Among 10 crystals that contain platinum, we seek a net spin moment per atom of 0.51 μB, allowing a deviation of 0.06 μB. Calculations with PBEsol in SIESTA proceed one candidate at a time. Before these calculations, we relax the crystal structures with PBE.

Previous calculations provide the density of states near the Fermi level of all candidates, and the following table summarizes them.

| candidate | structure | DOS within 0.2 eV of the Fermi level (states/eV per atom) |
|---|---|---|
| Fe3Pt | Cu3Au type | 1.094 |
| Ni3Pt | Fm-3m | 1.847 |
| FeNi2Pt | R-3m | 1.059 |
| NiPt | R-3m | 1.559 |
| MnNi2Pt | C2/m | 1.137 |
| MnNi2Pt | Pmm2 | 0.961 |
| Mn5Co3Pt2 | P4/mmm | 0.845 |
| Ni5Pt | Pmmm | 1.685 |
| MnPt3 | Cu3Au type | 0.812 |
| Co3Pd2Pt2 | I4/mmm | 1.158 |

The choice of the next candidate follows a trend seen in earlier results for crystals that contain platinum: a higher density of states near the Fermi level mostly comes with a smaller net spin moment per atom.

We take Ni5Pt first and obtain a net spin moment per atom of 0.61 μB.

This result is too high, so we turn to a crystal with a higher density of states near the Fermi level: Ni3Pt, whose density of states near the Fermi level is 1.847 states/eV per atom. It gives 0.47 μB.

With this crystal the search reaches its goal. It takes two runs in all.